Calculations with r2SCAN in VASP are made for one candidate at a time to find which of 12 crystals of two elements has a minimum direct gap of 3.46 eV to within 0.20 eV. Prior to these calculations, all structures had been relaxed with PBEsol.

The known mean atomic mass of each candidate is listed below.

| candidate | structure | mean atomic mass (u) |
|---|---|---|
| GaN | rock salt | 41.9 |
| Si3Ge | Fmm2 | 39.2 |
| Si3Ge7 | R3m | 59.3 |
| SiO2 | C2 | 20.0 |
| Ga3Os | P4_2/mnm | 99.8 |
| Si2Ge3 | R3m | 54.8 |
| CdSe | zinc blende | 95.7 |
| SiO2 | Fddd | 20.0 |
| InN | rock salt | 64.4 |
| Na3Sb | P6_3/mmc | 47.7 |
| AlN | rock salt | 20.5 |
| P2O5 | Fdd2 | 20.3 |

The choice of candidates follows a trend seen earlier for crystals of two elements. Where the mean atomic mass is higher, the minimum direct gap is mostly smaller.

1. Ga3Os is calculated first and gives 1.13 eV.
2. Since the result is below target, InN is chosen for its lower mean atomic mass of 64.4 u. It gives 1.33 eV.
3. The value falls short of the target. Next is GaN, which has a lower mean atomic mass (41.9 u). Result: 3.35 eV.

The value agrees with 3.46 eV within tolerance, which identifies this crystal as the one being searched for.